The question considered here is which of 14 crystals that contain germanium reaches a shear modulus of 133.98 GPa to within 4.00 GPa. Calculations in tblite 0.8.0 with GFN1-xTB address it, candidate by candidate. Values of the volume per atom, obtained in earlier calculations, are available for all candidates and are given below.

| candidate | structure | volume per atom (Å³) |
|---|---|---|
| Si2Ge | P3m1 | 22.72 |
| Si4Ge5Sn | I-4m2 | 23.98 |
| Ge7Sn3 | Imm2 | 26.49 |
| GeC | R-3m | 12.92 |
| Si3Ge7 | Cm | 23.56 |
| SiGe | Pmna | 23.05 |
| Si4GeC5 | Cm | 11.46 |
| SiGe4Sn5 | R3m | 28.46 |
| GeSiC2 | P-4m2 | 11.77 |
| Si6GeSn | R3m | 23.22 |
| Si3Ge3Sn2 | Pm | 25.08 |
| Si5Ge2Sn2C | Cm | 21.21 |
| Si2Ge | P-3m1 | 22.70 |
| Si4GeC5 | I-4m2 | 11.46 |

In selecting candidates, use is made of the observation, based on earlier results for crystals that contain germanium, that a larger volume per atom is mostly associated with a lower shear modulus. For Si2Ge (P3m1), the first crystal considered, the shear modulus comes out as 42.07 GPa. The result is below the target, which points to a crystal with a smaller volume per atom. For Si4GeC5 (Cm), with a volume per atom of 11.46 Å³, the value obtained is 131.61 GPa. The result matches the target of 133.98 GPa within the tolerance, so this crystal is identified as the one sought.